Calculations with PBEsol in Quantum ESPRESSO 7.5 are used to find the biaxial strain in the (100) plane at which MnFe2Ni6Pt3 (Pmm2) has a volume per atom of 12.33 Å³, within 0.02 Å³. Runs are available only at the following settings: 0, +1.2, +2.4 and +3.6 %.

Starting at 0 %, the run returns 11.99 Å³. +2.4 % is chosen next because the value is too low and stretching a crystal usually gives it more volume. The calculation returns 12.22 Å³. A straight line through the last two runs reaches the target at about +3.5 %. The nearest available setting is +3.6 %, which gives 12.32 Å³. With this result inside the tolerance, the workflow finishes after three runs.